Which of 9 crystals that contain indium has an elastic constant C33 of 109.58 GPa, within 8.00 GPa? The elastic constant C33 is calculated with PET-OMat-S in UPET, one candidate at a time.

Earlier calculations give the mean nearest-neighbour distance of each candidate, listed in the table below.

| candidate | structure | mean nearest-neighbour distance (Å) |
|---|---|---|
| AlInCo2Cu2 | P-6m2 | 2.4351 |
| AlIn5As3P3 | P3m1 | 2.5697 |
| In2Pd3 | R-3m | 2.7372 |
| Sc3AlInN5 | R3m | 2.2192 |
| LaInAs | I4_1md | 2.9364 |
| GaIn5N6 | P31m | 2.0931 |
| Li2InSb | P4/mmm | 2.9808 |
| In7As6P | R3m | 2.6575 |
| LiY2ZnIn2 | P-6m2 | 2.9212 |

For crystals that contain indium, earlier results suggest that the elastic constant C33 tends to be lower when the mean nearest-neighbour distance is larger. We let this guide the search.

Starting with In7As6P, we find an elastic constant C33 of 97.43 GPa. This is too low, so we turn to a crystal with a smaller mean nearest-neighbour distance: AlIn5As3P3, with 2.5697 Å. It gives 109.15 GPa. This crystal meets the requirement, and we stop here after two runs.